For Ni2SnBi (P-6m2), the pressure giving a density of 11.4 g/cm³, within 0.1 g/cm³, was sought. The runs used r2SCAN in the unnamed plane-wave code. Runs were available for 0, 4, 8 and 16 GPa, and only for these.

Starting at 0 GPa, the calculation returned 10.2 g/cm³.
The value so far was too low. Because pressure raises the density, the next run used 8 GPa, which gave 10.9 g/cm³.
A straight line through the last two runs reached the target at about 13.7 GPa. The nearest available setting was 16 GPa, which gave 11.4 g/cm³.
This was within the tolerance, and the search ended after three runs.